Calculations with PET-OMat-S in UPET are used to determine the biaxial strain in the (001) plane at which ZrNbN2 (P4/mmm) has a density of 7.78 g/cm³, within 0.03 g/cm³. Calculations are available only at -4.5, -3, -1.5 and 0 %, so the question can be answered only for these settings.

At −4.5 %, the initial calculation yields 8.16 g/cm³.

Given that stretching a crystal usually lowers its density, and that the present value is too high, the setting −1.5 % follows. Its result is 7.79 g/cm³. The result is close enough to the target value of 7.78 g/cm³, so the search ends after two runs.